Calculations with PBE in VASP 6.6.1 were used to determine the pressure at which Sr4ScNbSe8 (C2/m) attains a volume per atom of 26.3 Å³, within 0.2 Å³. Within this study, runs can be made at 0, 2, 4 and 6 GPa and at no other setting.

Starting from 0 GPa, we obtain 29.4 Å³.

At this stage the result was too high. It is known that pressure lowers the volume per atom, so 4 GPa was chosen next, giving 27.2 Å³.

From a straight line through the two most recent points, the target lies at roughly 5.6 GPa. At 6 GPa, the closest setting available, we obtain 26.3 Å³.

This lies within the tolerance, and the search for 26.3 Å³ ended after three runs.